Among 12 crystals of space group R3c, the aim was to find one with a volume per atom of 10.9 Å³, within 0.1 Å³. Each candidate was calculated separately with SevenNet-0 in SevenNet 0.13.0.

The mean atomic mass of each candidate was already known and is listed in the following table.

<table>
<tr><th>candidate</th><th>mean atomic mass (u)</th></tr>
<tr><td>MgHfO3</td><td>50</td></tr>
<tr><td>MgZrO3</td><td>33</td></tr>
<tr><td>ZnSnO3</td><td>46</td></tr>
<tr><td>LiTaO3</td><td>47</td></tr>
<tr><td>MgTiO3</td><td>24</td></tr>
<tr><td>GaInSe3</td><td>84</td></tr>
<tr><td>ZnGeO3</td><td>37</td></tr>
<tr><td>LuAlO3</td><td>50</td></tr>
<tr><td>TiVO3</td><td>29</td></tr>
<tr><td>HfCdO3</td><td>68</td></tr>
<tr><td>ZrFeO3</td><td>39</td></tr>
<tr><td>MgSiO3</td><td>20</td></tr>
</table>

Earlier results showed a trend for crystals of space group R3c: those with a higher mean atomic mass mostly had a larger volume per atom. This guided which candidate was tried. The first calculation was for ZrFeO3, and the result was 12.3 Å³. Because the result was too high, the search turned to a lower mean atomic mass. MgZrO3, with a mean atomic mass of 33 u, gave 11.9 Å³. The value was too high. The next candidate therefore had a lower mean atomic mass: MgTiO3, with 24 u, which gave 10.6 Å³. A straight line through the last two results put the target at a mean atomic mass of about 26 u. Of the remaining candidates, TiVO3 came closest, with 29 u, and it gave 10.9 Å³. This matched the target of 10.9 Å³, and the search was stopped.